At which biaxial strain in the (110) plane does the in-plane stress of FeNi6Pt (P4/mmm) come to 2.259 GPa, to within 0.400 GPa? We answer this question with PBEsol calculations in VASP 6.6.1. Only the settings -1, -0.5, +0.5 and +1 % may be used for runs. Intermediate values are not accessible.

We begin at -1 %, which yields -4.527 GPa. We know from physics that more stretching needs more tensile stress. With the present value too low, the appropriate next setting is -0.5 %, and the calculation there gives -2.239 GPa. Drawing a straight line through the two most recent points, we expect the target at roughly +0.48 %. The closest setting we can use is +0.5 %. It gives 2.182 GPa. This lies within the tolerance of the target, and the search ends here after three runs.